### The density of TaCo6W (P-6m2) as a function of biaxial strain in the (11-20) plane

At which biaxial strain in the (11-20) plane does the density of TaCo6W (P-6m2) reach 12.95 g/cm³, within 0.02 g/cm³? We answered this with calculations using MACE-MPA-0 in MACE. Calculations are available only at -3.6, -2.4, -1.2 and 0 %, so the answer is limited to these settings.

We started at 0 %, which gives 12.51 g/cm³. The value so far is too low, and since stretching a crystal usually lowers its density, the next run moved to −1.2 %, which gave 12.69 g/cm³.

By a linear estimate from the last two results the target lies near −2.9 %, so the next run was at −2.4 %, the closest available, giving 12.84 g/cm³. The last two runs, joined by a straight line, suggest roughly −3.3 %, and the nearest setting we could use, −3.6 %, yields 12.96 g/cm³. This lies within the tolerance around the target of 12.95 g/cm³, so the search ends after four runs.